This section determines the share of S replaced by Te that brings the mean nearest-neighbour distance of SrS (rock salt) to 3.075 Å, to within 0.020 Å, using PET-OMAD-S as implemented in UPET. Calculations are available only at the settings 0, 25, 50, 75 and 100 %.

The first run, at 0 %, gives 2.985 Å. The result of the first run, made at an end of the range, is too low. Only settings on one side are left, and 25 % comes next, giving 3.079 Å. This is close enough to the target of 3.075 Å, and the search stops.